## Searching crystals with the rock-salt structure for a wanted density

Question for this entry: which of the 12 crystals with the rock-salt structure reaches a density of 4.15 g/cm³ (within 0.20 g/cm³)? Each candidate gets its own HSE06 calculation in VASP 6.6.1.

I list the known mean atomic mass of every candidate here:

| candidate | mean atomic mass (u) |
|---|---|
| SrO | 51.8 |
| BaS | 84.7 |
| KBr | 59.5 |
| CaO | 28.0 |
| BaO | 76.7 |
| YN | 51.5 |
| PtSe | 137.0 |
| SrTe | 107.6 |
| InTe | 121.2 |
| CdSe | 95.7 |
| KI | 83.0 |
| InSb | 118.3 |

I go by a trend among crystals with the rock-salt structure: a higher mean atomic mass usually comes with a higher density.

Starting with InSb, I get a density of 6.98 g/cm³.

Too high. I moved to KI, whose mean atomic mass is lower (83.0 u), and got 3.02 g/cm³.

A straight line through the last two results puts the target at a mean atomic mass of about 93.1 u. Among those left, CdSe comes nearest (95.7 u), and it gives 6.85 g/cm³.

Linear estimate: mean atomic mass about 86.7 u. Nearest remaining: BaS, 84.7 u. Result: 4.22 g/cm³.

Good enough: this crystal meets the target, and it took four runs.